Among 10 crystals of space group Cm, the one with a maximum zone-centre phonon frequency without LO shift of 393.28 cm⁻¹, within 10.00 cm⁻¹, is sought. Candidates are calculated one after another with MACE-MPA-0, using MACE. The candidates and their bulk moduli, taken from earlier calculations, are as follows.

| candidate | bulk modulus (GPa) |
|---|---|
| Ta2Nb4C3 | 249.6 |
| In6As5P | 55.4 |
| AlIn5As2P4 | 67.7 |
| MgZn2Te2Se | 42.5 |
| Ga3Sn | 42.4 |
| Si3Ge3SnC | 62.1 |
| Al3In2As4P | 69.9 |
| TaW2Si5Ge | 244.3 |
| TaNb3Sb2As2 | 160.1 |
| Y2SiGeO7 | 126.9 |

Earlier results for crystals of space group Cm show that a higher bulk modulus mostly goes with a higher maximum zone-centre phonon frequency without LO shift. This tendency guided the choice of candidates. Starting with MgZn2Te2Se, the calculated value is 276.56 cm⁻¹. The value falls short of the target. The next candidate therefore has a higher bulk modulus: Al3In2As4P, at 69.9 GPa, which gives 404.25 cm⁻¹. From the last two results, a linear estimate gives a bulk modulus of roughly 67.5 GPa. The nearest remaining candidate, AlIn5As2P4, has 67.7 GPa and gives 388.50 cm⁻¹. This crystal is therefore the one sought.